# Ge (diamond): search over thickness of a hydrogen-capped film with (001) faces for a target electron affinity

The question was at which thickness of a hydrogen-capped film with (001) faces the electron affinity of Ge (diamond) came to 3.40 eV, within 0.03 eV. This was answered by PBE calculations in CP2K. Settings available for the runs: 4.3, 7.2, 10.1 and 13 Å. Nothing in between could be run.

First run at 10.1 Å: 3.84 eV. Since the value was too high and one run gave no direction, the next run was placed at 4.3 Å. Result: 3.40 eV. The search ended here, since the result was inside the tolerance. Total: two runs.